The target is a volume per atom of 29.20 Å³ for PbSe (rock salt), with a tolerance of 0.06 Å³. We vary the biaxial strain in the (111) plane and calculate each setting with PBEsol in CP2K 2026.2. We can run the calculation at -2, -1, 0, +1 and +2 %, and at no other setting.

The search begins at 0 %, with a result of 29.64 Å³. The result so far is too high, and stretching a crystal usually gives it more volume. On that basis the search continues with −2 %, which returns 29.07 Å³.

The runs at −2 % and 0 % fall on either side of the target. We therefore run at −1 %, between them, and get 29.37 Å³. The search ends without a match. The target of 29.20 Å³ falls between the results for −2 % and −1 %, which are neighbours among the available settings, yet both miss it by more than the tolerance. Of the two, −2 % comes closest at 29.07 Å³. Interpolating linearly, the target would be reached at about −1.6 %.